# Determination of the biaxial strain in the (111) plane at which LuH2 (fluorite) attains a target maximum zone-centre phonon frequency without LO shift

Target: a maximum zone-centre phonon frequency without LO shift of 1189.0 cm⁻¹ (tolerance 2.0 cm⁻¹) for LuH2 (fluorite), adjusted through the biaxial strain in the (111) plane. Method: PBE, CP2K. Within this data set, the setting takes the values -1, -0.5, 0, +0.5 and +1 % only.

The initial calculation at 0 % yields 1178.2 cm⁻¹. The result lies below the target. A second run at -0.5 %, needed to establish the direction, gives 1190.1 cm⁻¹.

With this result inside the tolerance, the search is complete. It required two runs. The setting that would give exactly 1189.0 cm⁻¹, interpolated between the runs, is about -0.454 %.